Which of 13 crystals of space group P-3m1 has a Young's modulus of 350 GPa, within 10 GPa? The Young's modulus is calculated for one candidate at a time, with PET-OMat-S in UPET.

Earlier calculations give the mean nearest-neighbour distance for every candidate. These values are listed here.

```
candidate,mean nearest-neighbour distance (Å)
Co2PdSi6,2.3112
La2TeS2,2.9592
SnPb2Se3,3.0694
VMnP2,2.3331
Ca3SeS2,2.8889
ZrTaAlC,2.3967
ZrHf3Al4N8,2.1396
TiNb2CN2,2.1735
NiIr2Si6,2.4136
CrFeSb2,2.6391
MgHfAg2Se4,2.5301
Hf8Al4CN3,2.4263
Ni2RuGe6,2.4924
```

The search relies on earlier results for crystals of space group P-3m1. In these, the Young's modulus is mostly lower where the mean nearest-neighbour distance is larger.

La2TeS2 is calculated first. It gives 57 GPa.

The value is too low, so the search moves to a smaller mean nearest-neighbour distance. TiNb2CN2 has 2.1735 Å, and its result is 350 GPa.

This crystal fits. The search is complete after two runs.